**Which share of P replaced by As gives AlB2SbP2 (P3m1) the wanted volume per atom**

For AlB2SbP2 (P3m1), the share of P replaced by As giving a volume per atom of 18.010 Å³ within 0.070 Å³ is sought by calculation (PBEsol, the unnamed code). Settings that can be run are limited to 0, 25, 50, 75 and 100 %.

First run at 50 %: 17.297 Å³. With the value too low and only one run so far, the next run is at 100 %. It gives 18.054 Å³. The target was 18.010 Å³, and this result is within tolerance. Done. The interpolated setting for exactly 18.010 Å³ is about 97.1 %.